To find which of 12 crystals of space group P2_1/c reaches a band gap of 4.48 eV within 0.10 eV, the candidates are calculated in turn with HSE06@PBE in GPAW 26.7.0. The calculations start from structures that were relaxed earlier with r2SCAN. The candidates are listed below together with their mean atomic mass, which does not need to be calculated.

| candidate | mean atomic mass (u) |
|---|---|
| Mg3WO6 | 35.3 |
| SiS2O6 | 20.9 |
| RbInBr4 | 86.7 |
| Sr2TaInO6 | 56.7 |
| ZrSiO4 | 30.6 |
| Na3BN2 | 18.0 |
| KSb | 80.4 |
| GeSe2O6 | 36.3 |
| ZrGeO4 | 38.0 |
| HfGeO4 | 52.5 |
| BaSnS2 | 80.0 |
| K2SnBr6 | 75.1 |

For crystals of space group P2_1/c, earlier results indicate that the band gap is mostly smaller where the mean atomic mass is higher. The search uses this to decide which candidate to try. For the first candidate, GeSe2O6, the calculation gives 5.69 eV. The result is above the target. The search therefore moves to a crystal with a higher mean atomic mass, HfGeO4 (52.5 u), which gives 4.44 eV. This crystal is the one that was looked for, so the search ends here.